The lattice parameter a of KSi2BO6 (P2_12_12_1) depends on the pressure. Using r2SCAN in the unnamed plane-wave code, we search for the setting that brings it to 4.6066 Å, within 0.0070 Å. Calculations can be carried out only at the following settings: 0, 1.5, 3 and 4.5 GPa.

We begin at 0 GPa and obtain 4.7055 Å.

It is known that pressure usually shortens the lattice parameters. With the present value too high, the search therefore continues with 3 GPa, and the result is 4.6246 Å.

Since the previous step did not go far enough, the search continues at 4.5 GPa, with the result 4.5909 Å.

The results for the neighbouring settings 3 GPa and 4.5 GPa enclose the target of 4.6066 Å, but both miss the tolerance. Of the two, 4.5 GPa is closer, at 4.5909 Å. A linear fit between them suggests that the target would be met at about 3.8 GPa.

The table below lists all runs described above, in the order in which they were carried out.

```
pressure (GPa)   a (Å)
0               4.7055
3               4.6246
4.5             4.5909
```